The question was which of these 8 point defects in crystals that contain sulfur has a maximum gap near the Fermi level of 0.78 eV, give or take 0.10 eV. I ran the candidates one by one with PBE+D3(BJ) in CP2K 2026.2. These are the distances to the site's neighbours from earlier calculations, one per candidate.

| candidate | crystal structure | defect | mean distance to neighbours (Å) |
|---|---|---|---|
| CaLi2GeSO3 | Cm | Ga-doped, cell of 32 atoms | 1.87 |
| BiSb3Te5S | R3m | As-doped, cell of 40 atoms | 2.79 |
| In2SeS | P-6m2 | 25% Cd | 2.56 |
| Sn3SeS5 | P3m1 | Cl-doped, cell of 36 atoms | 2.79 |
| Cu10Hg2Sb4S13 | I-42m | Zn-doped, cell of 29 atoms | 2.34 |
| SnS2 | CdI2 type | 25% Al, −2.4% biaxial strain in the (0001) plane | 2.43 |
| Zn4Se3S | Cm | 16.7% As | 2.42 |
| Mg2SO | P4/mmm | Cl-doped, +0.5% biaxial strain in the (001) plane, cell of 32 atoms | 2.47 |

For point defects in crystals that contain sulfur, earlier results show a clear trend. A larger distance to the site's neighbours usually means a smaller maximum gap near the Fermi level. So I picked candidates with that in mind.

The first run was for Zn4Se3S with 16.7% As. It gave a maximum gap near the Fermi level of 1.09 eV. Too high. Next was SnS2 with 25% Al, with a larger distance to the site's neighbours of 2.43 Å. The result was 0.72 eV. The answer is SnS2 with 25% Al, with 0.72 eV. I needed two runs in total.